Screening crystals of space group Cmme that contain silicon for a target density

One candidate at a time, r2SCAN calculations in VASP give the density of 12 crystals of space group Cmme that contain silicon, until one reaches 8.210 g/cm³ within 0.200 g/cm³.

Known values of the mean atomic mass for the candidates:

```
candidate  mean atomic mass (u)
HfCoRuSi2                    79
HfMoSi4                      64
TiWSi4                       57
HfCoIrSi2                    97
WMoSi4                       65
NbMoSi4                      50
HfCoPtSi2                    98
HfCoPdSi2                    80
HfCoNiSi2                    70
ZrMoSi4                      50
NbWSi4                       65
TaWSi4                       80
```

The choice is guided by earlier results for crystals of space group Cmme that contain silicon: where the mean atomic mass is higher, the density is mostly higher as well. The first candidate is HfMoSi4, with a density of 7.284 g/cm³. Too low, so we move to a higher mean atomic mass: HfCoNiSi2, with 70 u, gives 8.890 g/cm³. Too high, so we move to a lower mean atomic mass: WMoSi4, with 65 u, gives 8.094 g/cm³. The result meets the target of 8.210 g/cm³ within tolerance, and the search ends with this crystal after three runs.